## Target band gap for MoSe2 (single layer): search over the biaxial strain in its plane

For MoSe2 (single layer), the biaxial strain in its plane is to be found at which the band gap comes to 2.754 eV, with a tolerance of 0.020 eV. The runs are done with PBE0@PBE in GPAW 26.7.0. The crystal structures had been relaxed with PBEsol before these calculations. The runs are restricted to 0, +1, +2 and +3 %.

The first run is made at +2 %, and 2.645 eV is obtained.

This lies below the target. To see which way to go, a second run is made at 0 %, which gives 2.838 eV.

From a straight line through the last two results, the target is expected near +0.9 %. The run is made at +1 % and gives 2.764 eV.

The target of 2.754 eV is reached within the tolerance. No further settings were tried.

The runs are summarised below in the order in which they were made.

```
strain (%)	band gap (eV)
2	2.645
0	2.838
1	2.764
```